At what biaxial strain in the (10-10) plane does LiNbO3 (R3c) have a maximum zone-centre phonon frequency without LO shift of 880 cm⁻¹, within 1 cm⁻¹? PBEsol runs in VASP 6.6.1 are used to find out. Runs are possible only at -1.5, -1, -0.5 and 0 %.

Starting at 0 % yields 877 cm⁻¹. Already at an end of the range, the first run gave a value that is too low. That leaves settings on one side only. Next is -0.5 %, which gives 880 cm⁻¹. Close enough to 880 cm⁻¹. The search stops after two runs.